The question here is at which biaxial strain in the (0001) plane the in-plane stress of Ga4Tl4Se5S3 (P3m1) reaches 0.6 GPa, within 0.2 GPa. It is answered with PBE+D3(BJ) calculations in GPAW. Calculations for this entry are available only at -2, -1, +1 and +2 %.

At −2 %, the starting point, the calculation yields −1.9 GPa. So far the result is too low. It is known that more stretching needs more tensile stress, so +1 % is the natural next step, and it gives 0.7 GPa. This result lies within the tolerance, and the search ends.